Calculations with PBEsol, performed in Quantum ESPRESSO 7.5, are used to locate the pressure at which ZnS (zinc blende) has a Debye temperature of 338.09 K, within 0.90 K. Calculations are available only at the following settings: 0, 2.5, 5, 7.5 and 10 GPa.

Starting at 0 GPa gives a value of 355.92 K.

With the extreme setting of the first run giving too high a result, every remaining candidate lay on a single side of it. Of these, 2.5 GPa was tried next, and the calculation returned 353.36 K.

Since the value is approaching the target but has not reached it, the following run is at 5 GPa. It returns 349.29 K.

Drawing a straight line through the last two points places the target near 11.9 GPa. The run is made at 10 GPa, the nearest possible setting, and returns 338.45 K.

That is close enough to the target of 338.09 K, so the search stops after four runs.